**Searching crystals that contain selenium for a given volume per atom**

The search covers 10 crystals that contain selenium, looking for a volume per atom of 30.18 Å³ give or take 0.90 Å³. Each candidate is calculated in turn, with PBE in VASP.

The table lists the mean atomic mass of each candidate, which is already known.

| candidate | mean atomic mass (u) |
|---|---|
| Cs2Se (P2_1/c) | 114.9 |
| Nb2ZnSe6 (P4_2/mnm) | 80.6 |
| Cs2Cd3As2Se (P6/mmm) | 104.0 |
| InSbSe3 (Immm) | 94.7 |
| MnZnSe2 (R3m) | 69.6 |
| Pb8Te7Se (C2/m) | 164.4 |
| RbNaNbSe2 (P3m1) | 71.9 |
| Zn4Te3Se (R3m) | 90.4 |
| Mg3Zn3SeS5 (P3m1) | 42.4 |
| BaPSe3 (P2_1/c) | 81.0 |

In earlier results for crystals that contain selenium, the volume per atom was mostly larger where the mean atomic mass was higher. This rule, limited to crystals that contain selenium, informs the selection.

The search starts with Cs2Cd3As2Se, whose volume per atom comes out at 61.95 Å³.

Since the value is too high, Mg3Zn3SeS5 is chosen for its lower mean atomic mass of 42.4 u. Its result is 22.17 Å³.

That is too low, so next comes a crystal with a higher mean atomic mass: MnZnSe2, at 69.6 u. It gives 24.73 Å³.

Below the target, so the search moves to a higher mean atomic mass. BaPSe3, with 81.0 u, gives 30.12 Å³.

That settles it: BaPSe3, with 30.12 Å³, meets the target.